At what biaxial strain in the (001) plane does the volume per atom of BAs (zinc blende) come to 13.755 Å³, within 0.030 Å³? To find out, calculations were run with PBEsol in ABINIT. Calculations are available only at the settings 0, +1, +2 and +3 %.

The initial run is made at 0 % and gives 13.557 Å³. The value so far is too low. Since stretching a crystal usually gives it more volume, the next run used +1 %, which gave 13.758 Å³. This meets the target of 13.755 Å³ within the tolerance, and the search concludes after two runs.